For AgW3 (P2/m), which strain along [010] under uniaxial stress gives a Fermi velocity of 3.777 ×10⁵ m/s within 0.010 ×10⁵ m/s? Calculations with PBE in CP2K decide. Given: calculations can be carried out at -3, -2, -1 and 0 % and at no intermediate or further setting.

At 0 %, the first run gives 3.732 ×10⁵ m/s. Since the first run already sat at an end of the range and came out too low, every remaining candidate lies on one side of it. Next: −2 %. Result: 3.891 ×10⁵ m/s. By a straight line through the last two points, the target lies at about −0.6 %. Next run at −1 %, the nearest possible setting, gives 3.784 ×10⁵ m/s. This is within the tolerance, and the search ends.